### Finding the isotropic strain that sets the pressure of InSb (zinc blende)

The task is to find the isotropic strain at which InSb (zinc blende) has a pressure of -2.5 GPa, within 0.2 GPa. Each trial is an r2SCAN calculation in the unnamed plane-wave code. Runs are available at -1.47, -1.21, +0.82 and +2.45 % only, so the answer must be sought among these settings.

We begin at +0.82 % and obtain -1.0 GPa.

It is known that compressing the lattice raises the pressure. With the present result too high, that points us towards +2.45 %, and the calculation there gives -2.6 GPa.

This is within the tolerance, so the search stops here.